We seek the pressure for which the lattice parameter c of Ni3Pd3Si2Ge (P-6) equals 3.4184 Å within 0.0040 Å. The calculations are done with PBEsol using Quantum ESPRESSO. Only the settings 0, 4, 8, 12 and 16 GPa were available for the runs.

At 12 GPa, the calculation yields 3.3968 Å.
The result so far is too low. It is known that pressure usually shortens the lattice parameters. The next run therefore uses 4 GPa. It gives 3.4402 Å.
Fitting a straight line to the last two runs points to about 8.0 GPa. We take 8 GPa as the nearest option. The result is 3.4178 Å.
This value meets the target of 3.4184 Å within the tolerance. The search is complete.